## Solving for thickness of a film with (001) faces: the ionisation energy of TlBr (rock salt)

For TlBr (rock salt), we search for the thickness of a film with (001) faces at which the ionisation energy equals 5.709 eV within 0.006 eV. All runs use r2SCAN+SOC in the unnamed code. We take the crystal structures from an earlier relaxation with PBE. Runs are possible at 6.8, 10.2, 13.5 and 16.9 Å, and at no other setting.

We begin with 10.2 Å. The result is 5.728 eV.

Since the value is too high and the direction unknown, we add a run at 13.5 Å. It returns 5.709 eV. With this run the target 5.709 eV is met within the tolerance. The search is complete after two runs.